To pin down the biaxial strain in the (001) plane at which Ti2ZnPd (P4/mmm) had a Fermi velocity of 2.76 ×10⁵ m/s, within 0.02 ×10⁵ m/s, a series of r2SCAN runs was made in the unnamed plane-wave code. Only a fixed set of settings was available for the simulations: -3, -2, -1 and 0 %.

Starting at 0 %, the calculation returned 2.87 ×10⁵ m/s.
The first run had used the setting at one end of the range, and its value came out too high. That left only settings on one side, so the next run used −2 %, which gave 2.63 ×10⁵ m/s.
The last two runs, joined by a straight line, pointed to roughly −0.9 %. At −1 %, the closest setting on offer, the result was 2.77 ×10⁵ m/s.
This result fell within the tolerance, so no further runs were needed. In all, the search took three runs.